At which pressure does the density of RuGe (P2_13) come to 10.19 g/cm³, within 0.02 g/cm³? The question was answered with r2SCAN calculations carried out in VASP. Runs are available at 0, 2, 4 and 8 GPa and at no other settings, which means the setting in question can only be one of these.

At 0 GPa, the first value obtained is 10.07 g/cm³. It is known that pressure raises the density. With the current value too low, this pointed the search toward 4 GPa, and the run there gave 10.28 g/cm³.

Drawing a straight line through the two most recent points puts the target at roughly 2.3 GPa, and the run at 2 GPa, the nearest available setting, yields 10.18 g/cm³. This lies within the tolerance, so the search ends here after three runs.